Sc2AlInO6 (R3): finding the biaxial strain in the (0001) plane that gives a chosen minimum direct gap

The aim here is to find the biaxial strain in the (0001) plane that gives Sc2AlInO6 (R3) a minimum direct gap of 5.826 eV, within 0.008 eV. I ran the calculations with mBJ in VASP. The structures used here had already been relaxed with r2SCAN. Runs can be done at -2, -1, 0, +1 and +2 % and at no other setting.

The first run, at 0 %, gave 5.773 eV. The result lies below the target, but one run says nothing about the direction, so I added a run at +1 %. That gave 5.721 eV. A linear estimate from the last two runs points to about -1.0 %. I used -1 %, the closest available setting, and it gave 5.809 eV. The value moved the right way, not far enough. At -2 %, further on, I got 5.830 eV. Since this lies within the tolerance, no further runs were needed. The search took four runs in total. Interpolating between the runs, I estimate that exactly 5.826 eV would be reached at about -1.81 %.

All runs mentioned so far are listed below in the order in which they were run.

| strain (%) | minimum direct gap (eV) |
|---|---|
| 0 | 5.773 |
| 1 | 5.721 |
| -1 | 5.809 |
| -2 | 5.830 |